We have 13 crystals of space group I4/mmm and want one whose heat capacity at 300 K is 23.46 J/(K·mol of atoms), plus or minus 0.10 J/(K·mol of atoms). One candidate at a time, we calculate it with PET-OMAD-S in UPET 0.3.1. What we already know for every candidate is the mean atomic mass, listed here.

| candidate | mean atomic mass (u) |
|---|---|
| Sc3GaN4 | 32.58 |
| Ti4Al3Cu | 41.99 |
| ZrAu2 | 161.72 |
| NbW2 | 153.53 |
| AuPdSn | 140.70 |
| LaCo2Si2 | 62.59 |
| V2Sn | 73.53 |
| KCu2Se2 | 64.83 |
| LuAg2 | 130.24 |
| NbMo2 | 94.94 |
| YOs2Si2 | 105.11 |
| BaFe2P2 | 62.19 |
| Ca2Bi | 96.38 |

So for crystals of space group I4/mmm, the earlier results suggest a rule: when the mean atomic mass is higher, the heat capacity at 300 K is mostly higher too. We use that to pick candidates. For the first run we take NbW2 and get 23.77 J/(K·mol of atoms). Since that's too high, we look for a lower mean atomic mass. For AuPdSn the mean atomic mass is 140.70 u, and the result is 25.33 J/(K·mol of atoms). The rule of thumb doesn't hold for AuPdSn: the result got further from the target, so other things matter besides the mean atomic mass. We're over the target, so the next candidate should have a lower mean atomic mass. NbMo2 has 94.94 u, and it comes out at 23.38 J/(K·mol of atoms). So this crystal is the match, and the search ends after three runs.